## Pressure as a handle on the band gap of Li2Te (antifluorite)

The goal is to find the pressure at which the band gap for Li2Te (antifluorite) comes to 2.35 eV, within 0.01 eV. I ran PW91 calculations in FLEUR at several settings. The crystal structures were relaxed beforehand with a different method, PBEsol. For reference, the setup only allows runs at 0, 1.5, 3 and 4.5 GPa.

Starting at 4.5 GPa, the result is 2.29 eV.

That first value was too low, and because it came from the setting at the edge of the range, there's just one direction left to try. 3 GPa came next and gave 2.35 eV.

That's within the tolerance, so the search is done.